The task was to find the biaxial strain in the (001) plane that brought the minimum direct gap of CaSe (rock salt) to 4.237 eV, within 0.010 eV. Each run was a TASK calculation done in GPAW 26.7.0. We did not relax the structures in this step. They had already been relaxed with PBEsol. We could only run calculations at -3, -2, -1 and 0 %, so we limited the search to these settings.

At 0 %, the first calculation gave 4.310 eV. We had started at one end of the range, and the result there was already too high. Because no setting lay further out on that side, the search could only continue in the other direction. The next run used -2 % and returned 4.157 eV.

A straight line through the last two runs reached the target at about -1.0 %. The nearest setting available was -1 %, which gave 4.237 eV. Since this was close enough to the target of 4.237 eV, no further runs were needed.